We look for a crystal among 17 crystals that contain tin with an effective electron mass of 0.389 mₑ. A deviation of up to 0.020 mₑ is accepted. Each candidate is calculated separately with GPAW at the r2SCAN level. We did not relax the structures again here. They had already been relaxed with PBEsol. Earlier calculations give the band gap of each candidate. The table below lists them.

| candidate | band gap (eV) |
|---|---|
| PtSn3S8 (R-3m) | 1.155 |
| Sr2HfSnO6 (P4/m) | 4.287 |
| Rb2SnBr2Cl4 (I4/mmm) | 2.365 |
| TiSnPb2O6 (Fm-3m) | 3.081 |
| CsLiSnN2 (P-4m2) | 0.918 |
| SiSnC2 (P6_3mc) | 1.946 |
| ZrGe2SnO8 (C222) | 2.703 |
| K2SnF6 (P-3) | 6.268 |
| SnSiO4 (Cmmm) | 2.951 |
| SnSiO4 (F-43m) | 3.753 |
| MgZnGeSnO6 (R3) | 3.058 |
| SrSnO3 (cubic perovskite) | 2.197 |
| SiSnC2 (R3m) | 1.234 |
| CsRbSnCl6 (F-43m) | 3.088 |
| SnF2 (P2_12_12_1) | 3.598 |
| Na2SnTeO6 (R-3) | 1.772 |
| GeSnO4 (I4_1md) | 1.733 |

For crystals that contain tin, earlier results link band gap and effective electron mass. A larger band gap usually means a larger effective electron mass. The choice follows that link. For SrSnO3, the first candidate, we get 0.228 mₑ. Since the value is too low, we look for a larger band gap. SnF2 has 3.598 eV. It gives 0.648 mₑ. Drawing a straight line through the last two results gives a band gap of about 2.734 eV. We pick ZrGe2SnO8, whose band gap of 2.703 eV is closest. It gives 0.390 mₑ. The result is close enough to the target. So this crystal is the one we wanted.